Finding the strain along [100] under uniaxial stress that gives CsSnI2Br (P4/mmm) a target volume per atom

At what strain along [100] under uniaxial stress does CsSnI2Br (P4/mmm) reach a volume per atom of 43.64 Å³, to within 0.08 Å³? To find out, we run PBEsol calculations in VASP 6.6.1 at several settings. The settings available for a run are -2, -1, 0, +1 and +2 %, and nothing in between.

At 0 %, the first calculation comes out at 43.98 Å³. We know that stretching a crystal usually gives it more volume. With the current value too high, the workflow steps to -1 % and obtains 43.62 Å³. Since the value is within the tolerance, the workflow stops at this point.